# Minimum optical phonon frequency as a selection criterion within crystals of space group P2_1

The question here is which of 15 crystals of space group P2_1 has a minimum optical phonon frequency of 91.9 cm⁻¹, within 3.0 cm⁻¹. The minimum optical phonon frequency was calculated with PET-OMat-S in UPET, for one candidate at a time.

The following table lists the bulk modulus of each candidate, taken from earlier calculations.

\begin{tabular}{lr}
\hline
candidate & bulk modulus (GPa) \\
\hline
CsBiP2Se6 & 10.34 \\
Pd2Sb2PI & 78.15 \\
FePdSiGe & 124.17 \\
Pd2Sb2PCl & 74.94 \\
Ni2SiGe & 143.97 \\
Mn2AlSb & 109.29 \\
Mg2SiGeN4 & 156.44 \\
Pd2Sb2PBr & 81.35 \\
Al2GaSbN2 & 112.73 \\
CoPdSi2 & 182.35 \\
NiMoSi2 & 181.26 \\
MnAlFeAs & 116.67 \\
GaRu2Bi & 137.03 \\
Co2SbAsS2 & 123.69 \\
CrCoGe2 & 140.10 \\
\hline
\end{tabular}

In earlier results for crystals of space group P2_1, the bulk modulus and the minimum optical phonon frequency mostly rise together, so that a higher bulk modulus goes with a higher minimum optical phonon frequency. We use this to pick candidates.

For the first candidate, Co2SbAsS2, the calculation yields a minimum optical phonon frequency of 111.3 cm⁻¹. This is above the target, so we turned to Mn2AlSb, whose bulk modulus of 109.29 GPa is lower. Its result is 92.8 cm⁻¹. This crystal therefore meets the requirement, and no further candidates need to be calculated.